# Locating a target ionisation energy for MgSnO3 (R-3) by varying the thickness of a film with (0001) faces

The question is at which thickness of a film with (0001) faces the ionisation energy of MgSnO3 (R-3) reaches 7.442 eV, to within 0.008 eV. Calculations with GPAW 26.7.0 at the HSE06@PBE level are used to answer it. Structural relaxation had been carried out in advance with PBEsol. Calculations are, however, available only at 4.7, 9.4, 14.1 and 18.8 Å, so the answer must be drawn from these settings alone.

The calculation at 4.7 Å returns 6.897 eV.

At the extreme setting tried first, the value came out too low. This leaves only the settings on one side of it, and of these 14.1 Å is the next to be tried, yielding 7.440 eV. The target of 7.442 eV is reached at 14.1 Å, with a value of 7.440 eV, after two runs.